This section determines the strain along [010] under uniaxial stress at which SnPbSe2 (Amm2) has a density of 7.338 g/cm³, within 0.004 g/cm³, using r2SCAN+rVV10 in VASP. Calculations can only be run at -1, 0, +1 and +2 %.

The search begins at 0 %, which gives 7.306 g/cm³. Because stretching a crystal usually lowers its density, a value that is too low calls for a move toward -1 %. The run there gives 7.337 g/cm³. Since the result falls within the tolerance of the target, the search ends.